The question here is at which pressure the density of GeSn2N4 (Pm) reaches 5.97 g/cm³, within 0.02 g/cm³. We'll answer it with PBEsol calculations in the unnamed plane-wave code. The runs are limited to 0, 2, 4 and 6 GPa, with nothing in between.

Starting at 0 GPa, we get 5.85 g/cm³.

We know that pressure raises the density. With the current value too low, the sensible next step is 2 GPa, and that gives 5.98 g/cm³.

So we're within the tolerance, and that ends the search.

For the record, interpolation between the runs puts exactly 5.97 g/cm³ at about 1.85 GPa.